The question here is which biaxial strain in the (11-20) plane sets the volume per atom of TeO3 (R-3c) to 11.360 Å³, within 0.040 Å³, and we answer it with MACE-MPA-0 calculations in MACE. The available settings are -4.5, -3, -1.5 and 0 %, and no others.

At 0 %, the first run yields 12.157 Å³.

So far the result is too high, and stretching a crystal usually gives it more volume. The search therefore continues with −1.5 % and obtains 11.880 Å³.

A straight line through the two latest results crosses the target near −4.3 %. We therefore calculate at −4.5 %, the nearest setting, and get 11.340 Å³.

The result meets the target within the tolerance, and the search stops after three runs.

The following table summarises all of these runs in the sequence in which they are carried out.

| strain (%) | volume per atom (Å³) |
|---|---|
| 0 | 12.157 |
| −1.5 | 11.880 |
| −4.5 | 11.340 |